Goal: find a crystal among 10 point defects in crystals that contain arsenic with a maximum gap near the Fermi level of 0.62 eV ± 0.03 eV. Each candidate gets its own r2SCAN run in VASP 6.6.1.

Here is the distance to the site's neighbours for each candidate, taken from earlier calculations.

```
candidate,crystal structure,defect,mean distance to neighbours (Å)
B6AsP5,Cm,"Si-doped, cell of 36 atoms",2.016
Al8Sb3As2P3,P3m1,"Sn-doped, cell of 48 atoms",2.607
Ga2AsP,P-4m2,25% Hg,2.589
K4Na4AsPCl2,Pm,"Se-doped, cell of 24 atoms",3.245
Al2GaAs3,P3m1,"Mg-doped, cell of 24 atoms",2.560
Al7GaSb4As4,Cm,12.5% Sn,2.627
RbZn4As3,P4/mmm,"Cs-doped, cell of 32 atoms",3.974
In5AsP4,R3m,"S-doped, cell of 30 atoms",2.658
Al2Ga3As5,R3m,"Ge-doped, cell of 30 atoms",2.508
Al3Ga2As5,R3m,"Pb-doped, cell of 30 atoms",2.760
```

For point defects in crystals that contain arsenic, previous results show the maximum gap near the Fermi level is mostly smaller where the distance to the site's neighbours is larger. We use this to pick the next candidate.

I started with Pb-doped Al3Ga2As5, which gives a maximum gap near the Fermi level of 0.78 eV. The result is above the target, so the next candidate should have a larger distance to the site's neighbours. Se-doped K4Na4AsPCl2 has 3.245 Å and comes out at 0.63 eV. So this crystal is the one, and no further candidates need checking.